### Which of the crystals of space group Imma has the wanted band gap

We look for a band gap of 3.66 eV, within 0.20 eV, among 11 crystals of space group Imma. The candidates are calculated one after the other with LAK, run in VASP. Before these calculations, each structure had been relaxed with PBEsol. We start from what is known. The following table lists the mean atomic mass of each candidate.

```
candidate,mean atomic mass (u)
BaPbO3,79
MgAlGaO4,26
Si2GeN4,26
K2Li2SeS,34
ZrHfC2,73
HfSnS4,71
ZrHfSi2Se2,81
Mg2SiO4,20
Co2CuS2O2,40
ZrAlCu,61
ZrAlAu,105
```

Among crystals of space group Imma, a higher mean atomic mass has mostly gone with a smaller band gap in earlier results. This helps us decide which candidate to try.

We begin with HfSnS4. Its band gap comes out as 1.08 eV. That is too low, so next we pick a crystal with a lower mean atomic mass: Co2CuS2O2, at 40 u. It gives 0.00 eV. This is a setback. Co2CuS2O2 lands further from the target, contrary to the rule of thumb, which shows that the mean atomic mass is not the only factor. We keep searching. We are below the target, so the next crystal should have a lower mean atomic mass. Mg2SiO4 fits, with 20 u, and gives 5.71 eV. We are above the target, so the next crystal should have a higher mean atomic mass. K2Li2SeS fits, with 34 u, and gives 3.79 eV. We are now within the tolerance, so this is the crystal the search was meant to find.